# Finding the biaxial strain in the (001) plane that gives CoIrSi2 (P2_1) the wanted mean nearest-neighbour distance

This search looks for the biaxial strain in the (001) plane that gives CoIrSi2 (P2_1) a mean nearest-neighbour distance of 2.352 Å, within 0.001 Å. All runs use MACE-MPA-0 in MACE. Only a fixed set of settings is available for runs, namely -0.5, 0, +0.5 and +1 %.

Starting at 0 %, we get 2.355 Å. So far the result is too high. The physics helps here: stretching a crystal usually moves its atoms apart. Following that, we go to -0.5 %, which gives 2.352 Å. This falls inside the tolerance, so the search is finished.